# Which of the crystals that contain sodium has the wanted formation energy?

The aim here is to find, among 12 crystals that contain sodium, one with a formation energy of -1.76 eV/atom to within 0.08 eV/atom. Each candidate is calculated in turn using PBE in Quantum ESPRESSO. Each candidate's volume per atom has been calculated before, and the values are gathered here.

| candidate | structure | volume per atom (Å³) |
|---|---|---|
| NaCl | rock salt | 23.17 |
| CsNa2BO3 | Pmmn | 15.06 |
| CsNaAu2 | P4/mmm | 30.73 |
| Na2CO3 | C2/m | 12.03 |
| NaLiNb2S6 | R3 | 21.01 |
| NaAgCl2 | P3m1 | 22.64 |
| NaBiBr2F2 | P4mm | 20.23 |
| NaLuVO4 | I4mm | 11.38 |
| Na3SI | Pm-3m | 30.31 |
| NaPb2IO6 | Fm-3m | 14.23 |
| NaIO4 | I4_1/a | 15.18 |
| NaBF4 | Cmcm | 12.86 |

Among crystals that contain sodium, earlier results indicate that the volume per atom and the formation energy tend to rise together. This is used to guide the choice.

We begin with NaBF4, whose formation energy comes out as -2.94 eV/atom. Since the result is below the target, the next candidate should have a larger volume per atom. We pick NaAgCl2 (22.64 Å³), which gives -1.14 eV/atom. The last two results, joined by a straight line, suggest a volume per atom of about 19.27 Å³. The closest remaining match is NaBiBr2F2, with 20.23 Å³, giving -1.75 eV/atom. This is the crystal we were looking for, so the search stops here.